**Finding the strain along [010] under uniaxial stress that gives a target uniaxial stress for NiPt7Si7Ge (Pm)**

For NiPt7Si7Ge (Pm), I searched for the strain along [010] under uniaxial stress that gives a uniaxial stress of -3.3 GPa within 0.3 GPa, using PBE in VASP. Only -2.4, -1.2, +1.2 and +2.4 % can be run, and nothing in between.

The initial calculation at +2.4 % gives 3.2 GPa. The last value is too high, and more stretching needs more tensile stress. The next setting is therefore +1.2 %, with a result of 1.6 GPa.

A straight line through the last two runs hits the target at about -2.5 %. The nearest available setting is -2.4 %, which gives -3.1 GPa. That is close enough to -3.3 GPa to be within the tolerance, so no further runs are needed.